In this example we search 8 crystals of space group P-6m2 that contain nitrogen for an elastic constant C12 of 129.16 GPa, allowing 2.00 GPa, and we calculate the elastic constant C12 of one candidate at a time with PET-MAD-S 1.6 in UPET.

Before starting, we list the formation energy of each candidate, which is known from earlier calculations.

| candidate | formation energy (eV/atom) |
|---|---|
| TiTaN2 | −1.64 |
| Sc2TaNbN4 | −1.91 |
| ZrTaN2 | −1.64 |
| HfAlN2F | −1.82 |
| Zr3HfN4 | −1.96 |
| HfInN2F | −1.06 |
| Sc2AgSnN4 | −0.70 |
| HfGaN2F | −1.39 |

Earlier results for crystals of space group P-6m2 that contain nitrogen show that those with a higher formation energy mostly have a higher elastic constant C12, and this guides our choice among the candidates.

For the first candidate, TiTaN2, the elastic constant C12 comes to 166.34 GPa. Since the result is too high, Zr3HfN4 comes next. Its formation energy of −1.96 eV/atom is lower. The calculation gives 102.66 GPa. By a linear estimate from the last two results, the target should lie at a formation energy of about −1.83 eV/atom. The candidate left that comes nearest is HfAlN2F, with −1.82 eV/atom, and its result is 173.78 GPa. The straight line through the two most recent results reaches the target at a formation energy of about −1.91 eV/atom. Choosing the nearest remaining crystal, Sc2TaNbN4 with −1.91 eV/atom, we find 128.03 GPa. With this result inside the tolerance, we have found the crystal we were looking for.